We want the minimum direct gap of Ge3PbSe4 (Pm) to come to 1.19 eV, give or take 0.01 eV, and we look for the biaxial strain in the (001) plane that does this. Each run is an r2SCAN+rVV10 calculation in VASP 6.6.1. Keep in mind that runs are possible only at -1.5, 0, +1.5 and +3 %.

We start at +1.5 % and obtain 1.15 eV. Too low. With only one point we do not yet know which way to move, so we run at -1.5 % and get 1.00 eV.

Fitting a straight line through the last two results gives about +2.3 %. The next run is at +3 %, as close as we can get, and it gives 1.19 eV. That is within the tolerance, and the search ends here.